Screening crystals of space group P6_3mc that contain nitrogen for a given formation energy

Among 8 crystals of space group P6_3mc that contain nitrogen, a crystal is sought whose formation energy is −1.09 eV/atom ± 0.05 eV/atom. Candidates are calculated one by one with PET-OMat-S in UPET 0.3.1.

Values of mean atomic mass, already known for all candidates, are as follows.

\begin{tabular}{lr}
\hline
candidate & mean atomic mass (u) \\
\hline
Ga5C3N & 44.30 \\
AgGeN & 64.84 \\
Sc2BN3 & 23.79 \\
In5C3N & 69.35 \\
Al2BN3 & 17.80 \\
NaGeN & 36.54 \\
Al5C3N & 20.55 \\
AlGaInN3 & 42.26 \\
\hline
\end{tabular}

Among crystals of space group P6_3mc that contain nitrogen, a higher mean atomic mass has in earlier results mostly gone with a higher formation energy. The choice of candidates follows this rule. Run 1: Sc2BN3, −1.00 eV/atom. The result exceeds the target. The next candidate has a lower mean atomic mass: Al5C3N (20.55 u), giving −0.39 eV/atom. Contrary to the guide, Al5C3N moves the result away from the target. The mean atomic mass is therefore not the only factor, and the search goes on. Since the value lies above the target, Al2BN3 is chosen for its lower mean atomic mass of 17.80 u. It yields −1.10 eV/atom. This crystal is the one sought, and the search ends after three runs.